This section looks for the biaxial strain in the (010) plane at which the in-plane stress of Al2Sn (Immm) comes to -1.020 GPa (to within 0.200 GPa). The calculations use PBE in VASP 6.6.1. A run may be requested at -1.6, -0.8, +0.8 and +1.6 %, but not at any other setting.

We begin at -1.6 %, which gives -1.927 GPa.

The value so far is too low. Since more stretching needs more tensile stress, the next setting to try is +0.8 %, which gives 0.738 GPa.

A linear estimate from the last two runs puts the target at roughly -0.78 %. We therefore run at -0.8 %, the closest available setting, and obtain -1.010 GPa.

With -1.010 GPa at -0.8 %, the result is close enough to -1.020 GPa, and the search ends after three runs.